PBEsol calculations in VASP 6.6.1 are used to find the biaxial strain in the (0001) plane at which the density of TiCrSiN (R3m) equals 5.146 g/cm³ to within 0.010 g/cm³. Runs are available at -2, -1, 0, +1 and +2 % and at no other settings.

We begin at 0 % and obtain 5.208 g/cm³. The value obtained so far is too high. Since stretching a crystal usually lowers its density, the next run uses +2 %, which gives 5.091 g/cm³. Drawing a straight line through the last two points puts the target near +1.1 %. We run the closest available setting, +1 %, and obtain 5.148 g/cm³. With this result inside the tolerance, we stop after three runs.

All runs discussed so far are collected in the following table, in the order they were carried out.

| strain (%) | density (g/cm³) |
|---|---|
| 0 | 5.208 |
| 2 | 5.091 |
| 1 | 5.148 |